Using PBE in VASP, the volume per atom of 10 crystals of space group P-3m1 is calculated one candidate at a time until one lies within 1.00 Å³ of 33.98 Å³.

Each candidate's mean atomic mass is known beforehand and is given here.

| candidate | mean atomic mass (u) |
|---|---|
| SrNi6B4 | 44 |
| Hf4W2BN | 138 |
| VWAs2 | 96 |
| CaMn2As2 | 60 |
| Rb3I2Br | 98 |
| Sr3Ti2SnO9 | 41 |
| MgZn2O3 | 34 |
| Cs2RbSn3I9 | 123 |
| CdSnPb4Te6 | 152 |
| Ni5Te8 | 101 |

Among crystals of space group P-3m1, a higher mean atomic mass has mostly gone with a larger volume per atom in earlier results, and the search uses this as a guide. A first calculation for Ni5Te8 gives 21.94 Å³. This is too low, so a crystal with a higher mean atomic mass is next: Hf4W2BN, with a mean atomic mass of 138 u. It gives 16.10 Å³. Hf4W2BN does not follow the expected trend: its result moved away from the target. Other factors besides the mean atomic mass matter, and further candidates are calculated. Being below the target, this calls for a higher mean atomic mass. CdSnPb4Te6, at 152 u, gives 33.80 Å³. This result lies within the tolerance, so this crystal is the one looked for.